The aim was to find the thickness of a film with (110) faces at which the mean nearest-neighbour distance of GaN (zinc blende) reached 1.91 Å, within 0.01 Å. Calculations with PET-OMat-S in UPET 0.3.1 were used. Runs were possible only at 6.4, 11.1, 15.9 and 20.7 Å.

The search started at 11.1 Å, which gave 1.93 Å. One run above the target left the direction open, so the next was made at 6.4 Å. It gave 1.91 Å. That met the target of 1.91 Å within the tolerance, which closed the search.